At what share of Cd replaced by Mg does CdO (wurtzite) reach a band gap of 5.053 eV, within 0.200 eV? Calculations with HSE06 in VASP can answer that, as follows. The atomic positions and cell shapes were taken from a prior PBEsol relaxation. Of all the settings one might want, only 0, 25, 50, 75 and 100 % can actually be computed.

I started at 25 %, which gives 1.475 eV. Since the result is too low and a single run cannot tell the direction, I checked 0 % as well. The result there is 1.118 eV. The result got further from the target, so I switched direction and tried 75 %, which gives 2.651 eV. The direction was right, but the step was too short. At 100 % the result is 5.107 eV. This result is close enough to 5.053 eV, and the search ends after four runs.

The full list of runs, in the order they were carried out, is below.

| share replaced (%) | band gap (eV) |
|---|---|
| 25 | 1.475 |
| 0 | 1.118 |
| 75 | 2.651 |
| 100 | 5.107 |